**Which of the crystals of space group C2/m that contain oxygen has the wanted band gap**

A band gap of 5.4 eV, to within 0.2 eV, is wanted from among 10 crystals of space group C2/m that contain oxygen. The band gap is worked out in VASP with DD-r2SCANH, one crystal at a time. Crystal structures were relaxed with r2SCAN before these calculations. The table lists the mean atomic mass of each candidate, which is already known.

| candidate | mean atomic mass (u) |
|---|---|
| Lu2Si2O7 | 47.10 |
| Ca3V2O8 | 26.93 |
| AlGa2Ag3O6 | 48.84 |
| Sc2Si2O7 | 23.46 |
| Y2ScCu3O6 | 42.45 |
| Na3Y2ScO6 | 32.31 |
| GeO2 | 34.88 |
| Y2Si2O7 | 31.45 |
| Y2ScAu3O6 | 75.81 |
| Y2ScAg3O6 | 53.53 |

Earlier results for crystals of space group C2/m that contain oxygen show that those with a higher mean atomic mass mostly have a smaller band gap. This guides the choice here, though the rule is drawn from crystals of space group C2/m that contain oxygen only.

For Sc2Si2O7, the first candidate, the band gap is 8.1 eV. Above the target, so the search moves to a higher mean atomic mass. Y2ScCu3O6, with 42.45 u, gives 4.3 eV. Joining the last two points with a straight line gives a mean atomic mass near 36.95 u. GeO2, with 34.88 u, is nearest among the rest and gives 5.3 eV. This is the crystal that was looked for, so the search ends here.